We search for the biaxial strain in the (001) plane that brings the strain normal to the plane of Si11Sn (C222) to 0.5 %. The tolerance is 0.1 %. All runs use PBEsol in GPAW 26.7.0. The settings available for runs are -1.6, -0.8, +0.8 and +1.6 %, and no others.

At +1.6 %, the first run yields -1.2 %. The current value is too low. The next setting follows from physics, because a crystal that is stretched in a plane usually gets thinner across it. We choose -0.8 %. It yields 0.5 %. The target of 0.5 % is reached at -0.8 %, where the value is 0.5 %.